The density of states near the Fermi level of HfMoN2 (P-6m2) should come to 0.326 states/eV per atom, within 0.020 states/eV per atom. The thickness of a film with (11-20) faces that achieves this is sought with PBEsol in GPAW 26.7.0. The available settings are 5.4, 7.2, 9 and 10.8 Å, and nothing in between can be run.

Starting at 9 Å yields 0.550 states/eV per atom.

Too high so far. With a single point the direction is unknown, so 7.2 Å is tried next, giving 0.318 states/eV per atom. Close enough to 0.326 states/eV per atom. The search stops after two runs.